We calculate the transverse speed of sound of 12 crystals of space group Cmmm with PET-OMat-S in UPET 0.3.1, one candidate at a time, until one comes within 0.10 km/s of 2.26 km/s.

The table below lists the volume per atom of each candidate, taken from earlier calculations.

| candidate | volume per atom (Å³) |
|---|---|
| TaNbAl10Pt4 | 15.5 |
| SnPb3S4 | 26.5 |
| TaAl6W | 15.6 |
| TaRuO4 | 11.5 |
| Sc3GaN4 | 11.2 |
| HfTaCo4Si4 | 13.1 |
| Al6NiRh2Ru3 | 13.3 |
| Ti8CN7 | 9.7 |
| CuPd3 | 14.5 |
| YNi2Pt3 | 16.4 |
| LaNiCu4 | 15.4 |
| Al3PtRu2 | 13.8 |

Earlier results for crystals of space group Cmmm show that those with a larger volume per atom mostly have a lower transverse speed of sound. This guides which candidate to try next.

Our first calculation is for Al3PtRu2, with a result of 3.32 km/s. The result is above the target. Next is YNi2Pt3, whose volume per atom is larger at 16.4 Å³, and it comes out at 2.22 km/s. The result lies within the tolerance, which makes this crystal the answer.